At what biaxial strain in the (001) plane does the volume per atom of Si6SnC (P-42m) reach 19.015 Å³ within 0.020 Å³? Runs with PBE in GPAW settle this. Calculations are available only at -1.5, -1, -0.5 and 0 %, so the answer must be chosen from these settings.

The search begins at 0 % with a value of 19.055 Å³. Because stretching a crystal usually gives it more volume, a value that is too high calls for a move to −0.5 %. That setting gives 18.947 Å³. The search ends without a match. Neighbouring settings −0.5 % and 0 % give results on either side of 19.015 Å³, neither within the tolerance. Of the two, 0 % comes closest with 19.055 Å³. Interpolating linearly between them gives about −0.19 % for the target.